The aim is to find, among 15 crystals that contain lead, a crystal whose transverse speed of sound is 2.565 km/s within 0.070 km/s. Each candidate is calculated in turn with SevenNet-l3i5 in SevenNet.

The mean atomic mass of each candidate is already known:

| candidate | structure | mean atomic mass (u) |
|---|---|---|
| ZrTiPb2O6 | P4/mmm | 64.95 |
| HfRuPb2O6 | C2/m | 79.00 |
| SrZr2PbO6 | Pmm2 | 57.33 |
| Sr2TiPbO6 | Fm-3m | 52.63 |
| ZrHfTi2Pb4O12 | I4mm | 69.31 |
| La2ZrPbO6 | R-3 | 67.22 |
| ZrHfPb2O6 | Cm | 78.01 |
| MgPbSeS | R3m | 85.63 |
| ZnPb5Se2S4 | C2/m | 115.63 |
| Ba2TiPbO6 | Fm-3m | 62.57 |
| Ge9Pb | Imm2 | 86.09 |
| ZrNbPb2O6 | P4/mmm | 69.45 |
| Si2Ge2PbC | Imm2 | 70.11 |
| Pb4SeS3 | C2/m | 125.49 |
| TaPb2SbS6 | C2/m | 90.95 |

Earlier results for crystals that contain lead show that those with a higher mean atomic mass mostly have a lower transverse speed of sound, and this guides the choice. The first calculation, for Ba2TiPbO6, gives 3.300 km/s. The result is too high. Next is TaPb2SbS6, whose mean atomic mass is higher at 90.95 u, and it gives 1.453 km/s. A straight line through the last two results puts the target at a mean atomic mass of about 73.86 u. Of those left, Si2Ge2PbC comes nearest (70.11 u), and it gives 1.963 km/s. Since the value is too low, La2ZrPbO6 follows, with its lower mean atomic mass of 67.22 u. The result is 2.402 km/s. Too low, so the search moves to a lower mean atomic mass. ZrTiPb2O6, at 64.95 u, gives 3.151 km/s. After five runs, the search ends without a match. The results and the search rule point to a mean atomic mass between 64.95 u and 67.22 u, and none of the remaining untried candidates lies in that range. The closest was La2ZrPbO6, with 2.402 km/s.